At which strain along [111] under uniaxial stress does the mean nearest-neighbour distance of CeO2 (fluorite) reach 2.3531 Å within 0.0009 Å? Determined by calculations with PBE in VASP 6.6.1. Of all settings, only 0, +1.5, +3 and +4.5 % can be used for runs.

First run at +4.5 % gives 2.3471 Å. The first run used the extreme setting, and its value was too low, so only settings on one side remain. Next is +3 %, giving 2.3530 Å. That matches 2.3531 Å within tolerance, and the search stops here, after two runs.